Here the question is which of 10 crystals that contain copper gives a maximum zone-centre phonon frequency without LO shift of 507.3 cm⁻¹. A deviation of 10.0 cm⁻¹ is allowed. The maximum zone-centre phonon frequency without LO shift is calculated candidate by candidate, using optB88-vdW in SIESTA.

The table below shows the mean nearest-neighbour distance for each candidate. These values come from earlier calculations.

<table>
<tr><th>candidate</th><th>structure</th><th>mean nearest-neighbour distance (Å)</th></tr>
<tr><td>InCuSe2</td><td>P-4m2</td><td>2.526</td></tr>
<tr><td>CoCuAgSn</td><td>Pmmm</td><td>2.676</td></tr>
<tr><td>CdCu</td><td>CsCl type</td><td>2.761</td></tr>
<tr><td>GaCuSe2</td><td>I-42d</td><td>2.465</td></tr>
<tr><td>InCuCl4</td><td>C2/m</td><td>2.560</td></tr>
<tr><td>CuSnO2</td><td>P4mm</td><td>2.062</td></tr>
<tr><td>MgCu</td><td>CsCl type</td><td>2.718</td></tr>
<tr><td>AlCu</td><td>CsCl type</td><td>2.603</td></tr>
<tr><td>LiCuO2</td><td>C2/m</td><td>1.926</td></tr>
<tr><td>CuAg3Cl4</td><td>P-43m</td><td>2.454</td></tr>
</table>

Earlier results cover crystals that contain copper. In them, the maximum zone-centre phonon frequency without LO shift is mostly lower where the mean nearest-neighbour distance is larger. This helps decide which candidate to try. Start with MgCu. The calculation gives 243.6 cm⁻¹. This lies below the target. A smaller mean nearest-neighbour distance should help. CuSnO2 is taken next, with a mean nearest-neighbour distance of 2.062 Å. The result is 514.0 cm⁻¹. The search ends here. This crystal is the one sought.